**A crystal with a target density from a set of crystals that contain titanium**

We screen 11 crystals that contain titanium for a density of 13.81 g/cm³, within 0.30 g/cm³, calculating one candidate after another with EAM in LAMMPS 22 Jul 2025. Each candidate's mean atomic mass is already available, as listed below.

```
candidate   structure  mean atomic mass (u)
Mg7Ti           P-6m2                    27
Ti4CoNiCu2       P4mm                    55
TiTaW2           Pmmm                   149
Ti2Ag          I4/mmm                    68
TiMo        CsCl type                    72
TiPt             Pmma                   121
TiTaW2           Cmm2                   149
TiNi9Mo2          R3m                    64
TiW2             Cmmm                   139
Ti5Ta           P-62m                    70
TiMo3            Immm                    84
```

In crystals that contain titanium, earlier results link a higher mean atomic mass mostly to a higher density. This trend guides which candidate comes next.

The first candidate is Mg7Ti, with a density of 2.08 g/cm³.

To raise the result, TiTaW2 (Pmmm) is chosen for its higher mean atomic mass of 149 u. It gives 14.80 g/cm³.

Linear estimation from the last two results suggests a mean atomic mass near 140 u. Among the remaining crystals, TiW2 with 139 u is closest and gives 14.00 g/cm³.

This crystal satisfies the target within tolerance and is the one sought.